**Crystals of three elements screened for density**

Which of 13 crystals of three elements has a density of 4.3 g/cm³ within 0.1 g/cm³? Candidates are calculated one after the other with PBE in VASP. For all candidates the mean atomic mass is available in advance:

```
candidate           mean atomic mass (u)
Be3SbP (Pm-3m)                     35.95
BaTlN (Cmmm)                      118.57
Mg3ZrN (Pm-3m)                     35.63
BaZr2O5 (Cmmm)                     49.97
V3NiMo (Pm-3m)                     61.49
Sc3Ga2As (P6/mmm)                  58.21
GeSn3Se (R3m)                     101.55
B4AsN3 (I-42m)                     20.02
NbGa2N2 (P4/mmm)                   52.07
SiSbS3 (P4/mmm)                    49.20
LuGaAs2 (P4/mmm)                   98.63
MnGa15As16 (I-43m)                 71.86
BaAl2Os (R-3m)                     95.38
```

In earlier results for crystals of three elements, mean atomic mass and density mostly increase together. Candidates are chosen accordingly.

LuGaAs2 is calculated first and gives 7.4 g/cm³. The result exceeds the target. The next candidate has a lower mean atomic mass: B4AsN3 (20.02 u), which gives 4.3 g/cm³. The crystal therefore matches the target, and no further candidates are needed.